The question considered is which of 11 crystals that contain niobium reaches a maximum zone-centre phonon frequency without LO shift of 858.02 cm⁻¹, with a tolerance of 20.00 cm⁻¹. The maximum zone-centre phonon frequency without LO shift is computed candidate by candidate, with rev-vdW-DF2 in VASP.

Each candidate's mean nearest-neighbour distance has already been calculated. The values are given in the table below.

| candidate | structure | mean nearest-neighbour distance (Å) |
|---|---|---|
| TaNbSi4 | P4/mmm | 2.688 |
| Nb2C | CdI2 type | 2.193 |
| NbWSe2S2 | P3m1 | 2.493 |
| NbWTe4 | P-6m2 | 2.770 |
| NbN | rock salt | 2.202 |
| NbPb2BiO6 | Pmm2 | 2.091 |
| NbW | CsCl type | 2.791 |
| NbSiC2 | R3m | 1.767 |
| Nb3Cu | Cmmm | 2.717 |
| NbBO4 | Cmmm | 1.606 |
| NbPtSe2S2 | P3m1 | 2.490 |

The search draws on a tendency seen in earlier results for crystals that contain niobium, where those with a larger mean nearest-neighbour distance mostly have a lower maximum zone-centre phonon frequency without LO shift.

The search starts with NbW, which gives 232.63 cm⁻¹.

This result is too low. A crystal with a smaller mean nearest-neighbour distance is therefore next. This is Nb2C, with a mean nearest-neighbour distance of 2.193 Å. It gives 619.65 cm⁻¹.

The straight line through the two most recent results reaches the target at a mean nearest-neighbour distance of about 1.825 Å. NbSiC2, whose mean nearest-neighbour distance of 1.767 Å is nearest, yields 855.36 cm⁻¹.

The result is close enough to 858.02 cm⁻¹, so this is the crystal that was looked for. The search took three runs.